A target volume per atom among crystals of three elements

We search 12 crystals of three elements for a volume per atom of 11.4 Å³, within 0.8 Å³, calculating one candidate after another with r2SCAN as implemented in VASP.

For guidance, the table below gives the known mean atomic mass of every candidate.

| candidate | mean atomic mass (u) |
|---|---|
| Mg5Te3Se2 (C2/m) | 66 |
| Ni3RuSi4 (R3) | 49 |
| In3Ni3Sn2 (Pm) | 95 |
| In4Sb3P (P-43m) | 107 |
| MgZnTe2 (P-4m2) | 86 |
| Hg2TeS (P-4m2) | 140 |
| Ga2InN3 (C222_1) | 49 |
| Ga4SbAs3 (Pm) | 78 |
| RbCdI3 (P6_3mc) | 116 |
| RbCdCl3 (P6_3mc) | 61 |
| Zr2WN3 (P-3m1) | 68 |
| Ca2AuO3 (C2/m) | 54 |

Earlier work on crystals of three elements suggests a helpful rule for them: where the mean atomic mass is higher, the volume per atom is mostly larger as well. This guides the choice.

First up is RbCdI3, which gives 42.8 Å³.

Too high, so a lower mean atomic mass is called for. The next choice is Ni3RuSi4, at 49 u, and it yields 11.6 Å³.

This is the crystal we were looking for, so the search stops here.